### Finding the right biaxial strain in the (0001) plane for the mean nearest-neighbour distance of LaY (WC type)

The aim was a mean nearest-neighbour distance of 3.554 Å for LaY (WC type), within 0.001 Å, by adjusting the biaxial strain in the (0001) plane. All runs were PET-OMAD-S calculations in UPET 0.3.1. The calculations can only be run at 0, +1.2, +2.4 and +3.6 %.

At 0 %, the starting point, the result was 3.574 Å. The first run used a setting at one end of the range, and its result was too high. That leaves only the settings on one side, so I tried +1.2 % next, which gave 3.563 Å. Drawing a straight line through the last two results gives about +2.2 % for the target. The closest setting I could use was +2.4 %, and there the result was 3.554 Å. That falls within the tolerance, so no further runs were needed.